I searched for the pressure that gives ScAl2InO6 (P-3m1) a band gap of 4.740 eV, accepting a deviation of 0.020 eV. All runs used HSE06 with VASP. Before these calculations, the structures were relaxed with a different method, PBEsol. The available settings are limited to 0, 3, 6 and 9 GPa, so the answer has to be taken from among these.

At 0 GPa, the calculation gives 4.630 eV.

Since the starting point was an extreme setting and the result was too low, the search can only move in one direction. The next candidate is 6 GPa, and it yields 4.845 eV.

Linearly, the target would be reached at about 3.1 GPa. The nearest setting available is 3 GPa, and it yields 4.741 eV.

This meets the target within the tolerance. The search is complete after three runs.